## Searching crystals that contain titanium for a given transverse speed of sound

Using SevenNet 0.13.0 with SevenNet-0, the transverse speed of sound is calculated for one of 13 crystals that contain titanium after another, until one comes within 0.070 km/s of 3.902 km/s. The table below lists the mean nearest-neighbour distance of each candidate, taken from earlier calculations.

\begin{tabular}{lr}
\hline
candidate & mean nearest-neighbour distance (Å) \\
\hline
Ti2SiGeO8 (I-4m2) & 1.7465 \\
TiMoC (P3m1) & 2.1042 \\
Cs2TiPCl (P-6m2) & 3.0442 \\
TiMo2N (P6\_3/mmc) & 2.2963 \\
Ti2GeO6 (C2) & 1.7849 \\
ZrHfTi4N6 (C2/m) & 2.1606 \\
Ti6GaBSb (P-6) & 2.5496 \\
Ti2Sb2O7 (Fd-3m) & 2.0483 \\
Zr2HfTi3N6 (P3m1) & 2.1937 \\
K2TiWO6 (P4/mmm) & 2.1061 \\
LiYTi2O6 (Pmn2\_1) & 1.9349 \\
TiTa2Al9 (C2/m) & 2.7035 \\
HfTiN2 (P-6m2) & 2.1932 \\
\hline
\end{tabular}

The choice here is guided by earlier results for crystals that contain titanium, where a larger mean nearest-neighbour distance has mostly come with a lower transverse speed of sound.

Starting with Ti6GaBSb, the calculation gives 2.747 km/s. To bring the value up, a crystal with a smaller mean nearest-neighbour distance is needed. Ti2Sb2O7, with a mean nearest-neighbour distance of 2.0483 Å, gives 3.416 km/s. That is too low, so the next candidate has a smaller mean nearest-neighbour distance: Ti2GeO6, with 1.7849 Å. It gives 2.497 km/s. With Ti2GeO6, the result went the wrong way. The mean nearest-neighbour distance alone does not decide the outcome, and the search carries on. To bring the value up, a crystal with a smaller mean nearest-neighbour distance is needed. Ti2SiGeO8, with a mean nearest-neighbour distance of 1.7465 Å, gives 3.886 km/s. That is close enough to 3.902 km/s, which makes this the crystal the search was after.